The task is to find a formation energy of −1.17 eV/atom, within 0.06 eV/atom, among 12 crystals that contain barium. Candidates are calculated one at a time using PBE in VASP 6.6.1.

For each candidate, the volume per atom is known from earlier calculations and is shown below.

```
candidate,structure,volume per atom (Å³)
BaHgO2,R-3m,25.0
BaSr2Ti3O9,P-3m1,12.5
BaCaMn2O6,P4/mmm,11.6
Ba3SiO,Pm-3m,31.9
BaLiPrTeO6,F-43m,13.0
Ba3HfSn2O9,P4/mmm,14.7
Ba2NbFeO6,Amm2,13.9
BaCaTiSnO6,I-4,13.1
Ba2SrSn3O9,P4/mmm,14.4
Ba2Au3Sb3O8,R32,16.7
Ba8Bi2AsP,Amm2,42.4
Ba2SmMnS5,Cmc2_1,27.1
```

The choice is guided by earlier results for crystals that contain barium: where the volume per atom is larger, the formation energy is mostly higher as well.

The first result, for BaHgO2, is −1.62 eV/atom. Too low. The next choice is Ba3SiO, whose volume per atom of 31.9 Å³ is larger, and its result is −1.14 eV/atom. The result is close enough to −1.17 eV/atom, and this crystal completes the search.